The task is to find the share of W replaced by Nb giving WMo (CsCl type) a lattice parameter a of 3.162 Å, to within 0.001 Å. Runs are done with r2SCAN in VASP 6.6.1. Runs are possible only at 0, 6.25, 12.5 and 25 %.

Starting at 12.5 % gives 3.170 Å. Too high. One point gives no direction, so the second run is at 25 %, giving 3.176 Å. The change went the wrong way. Going to the other side, at 6.25 %, gives 3.167 Å. The change went the right way but not far enough. Moving on to 0 % gives 3.163 Å. The result meets the target of 3.162 Å within tolerance, and the search is complete.

All runs described above, in the order made:

```
share replaced (%),a (Å)
12.5,3.170
25,3.176
6.25,3.167
0,3.163
```